The question was at which biaxial strain in the (0001) plane the strain normal to the plane of C (P6_3/mmc) reaches 0.14 %, to within 0.02 %. I've tried to answer it with r2SCAN+rVV10 calculations in VASP. I should mention that I'm limited to -1, -0.5, +0.5 and +1 %, and runs at any other setting aren't possible.

Starting at -0.5 %, I obtained -0.17 %. Since the result is below the target and one run says nothing about the direction, I ran a second calculation at +0.5 %, which came to 0.13 %. That falls within the tolerance, so no further runs were needed.